The aim was to find the strain along [001] under uniaxial stress that brings the volume per atom of Hf2TiN3 (C2/m) to 10.752 Å³, within a tolerance of 0.007 Å³, on the basis of PET-OMAD-S calculations carried out in UPET. Runs can be carried out only at -3, -2, -1 and 0 %, with no intermediate settings.

Starting at −3 %, we obtain 10.608 Å³. So far the value is too low. It is known that stretching a crystal usually gives it more volume, and the search therefore continues with −2 %, for which we obtain 10.653 Å³. According to a linear estimate from the last two runs, the target is reached at about +0.2 %. At 0 %, the closest available setting, we find 10.749 Å³. The result lies close enough to 10.752 Å³ to fall within the tolerance, and no further runs are needed.